At which pressure does the band gap of K2AgSbCl6 (Fm-3m) come to 0.823 eV, within 0.010 eV? This was determined from PBEsol calculations performed in GPAW 26.7.0. Runs are available at 0, 1, 2 and 4 GPa and at no other settings.

The search started at 1 GPa, where the value obtained was 0.983 eV. The result lies above the target. To establish the trend, a second point was calculated at 0 GPa, giving 1.047 eV.

A straight line through the last two points reaches the target at about 3.5 GPa. The nearest available setting is 4 GPa, which gave 0.822 eV. The result is within the tolerance, and no further runs were needed. In total the search took three runs.